**Searching crystals that contain silicon for a wanted maximum zone-centre phonon frequency without LO shift**

The aim is to find, among 12 crystals that contain silicon, one with a maximum zone-centre phonon frequency without LO shift of 848.6 cm⁻¹, within 30.0 cm⁻¹. We calculate the maximum zone-centre phonon frequency without LO shift for one candidate at a time with PBE in ABINIT.

The table below gives the known mean atomic mass of each candidate.

| candidate | structure | mean atomic mass (u) |
|---|---|---|
| TiSiO4 | Cmmm | 23.3 |
| RuSi | CsCl type | 64.6 |
| SiC | zinc blende | 20.0 |
| RhSi | P2_13 | 65.5 |
| SiO2 | rutile | 20.0 |
| SrSi2 | P4_132 | 47.9 |
| SiCO4 | Cmmm | 17.3 |
| SiO2 | P3_121 | 20.0 |
| SiC | P-6m2 | 20.0 |
| SiGe | P-6m2 | 50.4 |
| RuSi | P2_13 | 64.6 |
| SiC7 | P-43m | 14.0 |

Since earlier results for crystals that contain silicon show a higher mean atomic mass mostly going with a lower maximum zone-centre phonon frequency without LO shift, the search follows that pattern when choosing candidates.

1. The search begins with RhSi, at 344.2 cm⁻¹.
2. Since that is too low, we pick TiSiO4, whose mean atomic mass is lower at 23.3 u. Its result is 830.6 cm⁻¹.

This is the crystal the search was after, found after two runs.